The question: at which share of Se replaced by S does the formation energy of HfPt2TeSe5 (Cm) reach -0.6692 eV/atom, within 0.0060 eV/atom? Calculations with PBE+D3(BJ) in VASP answer it. Runs are available only at 0, 40, 60, 80 and 100 %.

First run: at 0 %, the result is -0.5876 eV/atom. The first run used an extreme setting. Its value is too high. Only settings on one side remain. The next run uses 60 %. It gives -0.6683 eV/atom. That result is close enough to the target of -0.6692 eV/atom. The search stops here.